## The share of Ag replaced by Sb at which Ag (fcc) reaches a chosen mean nearest-neighbour distance

I looked for the share of Ag replaced by Sb at which Ag (fcc) has a mean nearest-neighbour distance of 2.9343 Å, allowing 0.0200 Å either way, using PBE in the unnamed plane-wave code. Only the settings 0, 25, 50, 75 and 100 % can be run, and no values in between.

The calculation at 25 %, the first of the series, gave 3.0369 Å. The result is too high, but a single run cannot indicate the direction. A second run at 75 % gave 3.3109 Å. On a straight line through the two latest runs, the target falls at about 6 %. The run at 0 %, the closest available, gave 2.9321 Å. As this is within the tolerance, no further runs were needed. The search took three runs in total.